The maximum zone-centre phonon frequency without LO shift of crystals of space group P3m1 and the search for a target value

This section asks which of 12 crystals of space group P3m1 reaches a maximum zone-centre phonon frequency without LO shift of 697 cm⁻¹, to within 20 cm⁻¹. Candidates are calculated one by one with PET-MAD-S 1.6 in UPET.

Earlier calculations give the volume per atom of every candidate. These values are collected in the table below.

| candidate | volume per atom (Å³) |
|---|---|
| ScAl2BAs4 | 21.9 |
| Al2GaBi3 | 32.3 |
| TiWN | 12.0 |
| Al2GaSb2N | 22.4 |
| Zn2TeS | 24.0 |
| Zr2HfCN2 | 12.3 |
| Sc2GaB3Sb6 | 23.5 |
| Na3Li3As2 | 20.7 |
| ZrHfCN | 12.4 |
| ZrSi4C5 | 11.5 |
| Ge5PbC6 | 12.9 |
| Al2BAsP2 | 18.3 |

Among crystals of space group P3m1, a larger volume per atom mostly goes with a lower maximum zone-centre phonon frequency without LO shift, as earlier results show. The search uses this to choose the next candidate.

The search starts with Al2GaSb2N, which gives 590 cm⁻¹. Since the result is too low, Al2BAsP2 is chosen next for its smaller volume per atom of 18.3 Å³. It yields 690 cm⁻¹. The target was 697 cm⁻¹, and this result lies within the tolerance. This crystal is therefore the one that was sought.